# Among crystals of four elements, a crystal with the right formation energy

This search aims to find which of 10 crystals of four elements reaches a formation energy of -0.420 eV/atom, to within 0.100 eV/atom. The calculations use LDA in GPAW, one crystal after another.

Previous calculations supply the starting point here, namely the mean nearest-neighbour distance of each candidate:

```
candidate     structure  mean nearest-neighbour distance (Å)
MgZn2SeS2          P3m1                               2.3242
YInAg2Au2          Imm2                               2.8478
Ba2TiSnO6          Pmm2                               2.1171
BaSr2Sn3O6           C2                               2.1632
Al2InBi2As           Cm                               2.5738
Al3Ga3Au2Ir2         Pm                               2.5093
Hf4AlGeC2         P-6m2                               2.4002
Ga2In2Se3S         P3m1                               2.5003
ZnCd2SeS2            Cm                               2.3803
Ba2TaFeO6        P4/mmm                               2.1134
```

The choice is guided by a trend seen in earlier results for crystals of four elements: those with a larger mean nearest-neighbour distance mostly have a higher formation energy as well.

To start with, Hf4AlGeC2 is calculated and gives -0.826 eV/atom. The result falls short, which calls for a crystal with a larger mean nearest-neighbour distance. The choice falls on Ga2In2Se3S, at 2.5003 Å, and the calculation gives -0.526 eV/atom. Drawing a straight line through the two latest results suggests a mean nearest-neighbour distance of roughly 2.5357 Å. The nearest remaining candidate is Al3Ga3Au2Ir2, at 2.5093 Å, which yields -0.514 eV/atom. This result is close enough to the target of -0.420 eV/atom, which makes this crystal the one sought.